**Screening crystals of three elements for a chosen maximum atomic spin moment**

The aim was to find, among 15 crystals of three elements, one whose maximum atomic spin moment is 4.6 μB to within 0.2 μB. I used PBE+U in VASP 6.6.1 and calculated one candidate at a time. The table below lists the volume per atom of each candidate, taken from earlier calculations.

| candidate | volume per atom (Å³) |
|---|---|
| Na6Mn2O5 (P4_2/mnm) | 16.1 |
| KV3O8 (P2_1/m) | 14.9 |
| Rb4Mn2O5 (C2/c) | 21.2 |
| MnAg8O6 (R-3) | 13.9 |
| EuGaPd2 (Pnma) | 20.2 |
| Tl2FeO2 (Ibam) | 21.9 |
| Rb6MnO4 (P6_3mc) | 23.1 |
| K2Cr9O19 (C2/m) | 11.9 |
| EuGe3Sn2 (Pbcm) | 26.5 |
| Sr4Co6O13 (Fmm2) | 17.2 |
| LaGdCo10 (Pmmm) | 14.2 |
| LiV2O5 (Pmn2_1) | 12.8 |
| Sr3V2O6 (C2/m) | 14.6 |
| CrCu8O6 (P6_3cm) | 12.8 |
| Cr4Cu3O8 (P-1) | 13.5 |

I relied on a trend seen in earlier results for crystals of three elements: where the volume per atom is larger, the maximum atomic spin moment is mostly larger as well.

1. I started with EuGe3Sn2, which gives 6.8 μB.
2. Since the result is too high, the next candidate has a smaller volume per atom. I chose Tl2FeO2 (21.9 Å³), which gives 3.7 μB.
3. A straight line through the last two results puts the target at a volume per atom of about 23.2 Å³. Of the remaining candidates, Rb6MnO4 comes closest (23.1 Å³), and it gives 4.5 μB.

I therefore take this crystal as the answer to the search, after three runs in total.